# Locating a target value of band gap among crystals of space group Pm that contain nitrogen

The aim of this search is to identify, among 12 crystals of space group Pm that contain nitrogen, one whose band gap equals 2.20 eV to within 0.09 eV. Each candidate was calculated individually with VASP 6.6.1 at the r2SCAN level. The crystal structures had previously been relaxed with PBEsol.

The table below lists the candidates together with their mean atomic mass, which is known in advance.

```json
[
  {"candidate": "Al2GaInN4", "mean atomic mass (u)": 36.82},
  {"candidate": "ZrSi5N8", "mean atomic mass (u)": 24.55},
  {"candidate": "Mg2ZnAl2Si3N8", "mean atomic mass (u)": 22.77},
  {"candidate": "SiGe4SnN8", "mean atomic mass (u)": 39.24},
  {"candidate": "TaNbCN", "mean atomic mass (u)": 74.97},
  {"candidate": "YScAlInN4", "mean atomic mass (u)": 41.46},
  {"candidate": "ScAl2InN4", "mean atomic mass (u)": 33.72},
  {"candidate": "V3Ga3N8", "mean atomic mass (u)": 33.86},
  {"candidate": "Y2GaBN4", "mean atomic mass (u)": 39.30},
  {"candidate": "TiSiGeN4", "mean atomic mass (u)": 29.23},
  {"candidate": "La8Se3S3N4", "mean atomic mass (u)": 83.36},
  {"candidate": "K2PNO6", "mean atomic mass (u)": 21.92}
]
```

Earlier results for crystals of space group Pm that contain nitrogen show that those with a higher mean atomic mass mostly have a smaller band gap, and this trend was used to guide the choice of candidates.

For ScAl2InN4, taken first, the result is 2.50 eV. As the result exceeds the target, we turned to Y2GaBN4, whose mean atomic mass is higher (39.30 u). The calculated value is 2.15 eV. This is the crystal sought, identified after two runs.